Question: at which biaxial strain in the (001) plane does the maximum zone-centre phonon frequency without LO shift of K2TaNbO6 (Pm) reach 834.91 cm⁻¹, within 0.60 cm⁻¹? Calculations with PBEsol in the unnamed plane-wave code answer it. Only the settings -2.25, -1.5, -0.75 and 0 % are available for runs.

A first run at 0 % yields 828.09 cm⁻¹.

An extreme setting was tried first, and its value is too low. The search therefore moves to the remaining side, starting with −1.5 %, which yields 834.79 cm⁻¹. This matches the target of 834.91 cm⁻¹ within the tolerance, so the search ends after two runs.